The question addressed was at which biaxial strain in the (0001) plane the density of B7P3N4 (R3m) attains 3.17 g/cm³, within 0.01 g/cm³. It was answered by PET-MAD-S 1.6 calculations performed with UPET. The accessible settings are restricted to -1.5, -0.75, 0, +0.75 and +1.5 %, and no runs are possible at any other value.

At 0 %, a value of 3.21 g/cm³ was obtained in the first run. So far the result is too high. It is known that stretching a crystal usually lowers its density. Accordingly, +1.5 % is chosen as the next setting, and 3.12 g/cm³ is obtained. Drawing a straight line through the last two points yields about +0.67 % for the target. The next run was therefore performed at +0.75 %, giving 3.16 g/cm³. The target is reached at +0.75 %, with 3.16 g/cm³. The search was thus completed after three runs.